The goal is to find the pressure that gives Ag (hcp) a c-axis product of resistivity and mean free path of 8.70 ×10⁻¹⁶ Ω m², within 0.01 ×10⁻¹⁶ Ω m². Calculations with PBEsol in FLEUR MaX-R8.1 are used for this. The calculations can only be done at 0, 1.5, 3 and 4.5 GPa.

A first run is made at 0 GPa. It gives 8.75 ×10⁻¹⁶ Ω m².

A value above the target at the end of the range leaves only one direction open. The run with 1.5 GPa comes next and gives 8.70 ×10⁻¹⁶ Ω m². This is within the tolerance. The search is complete.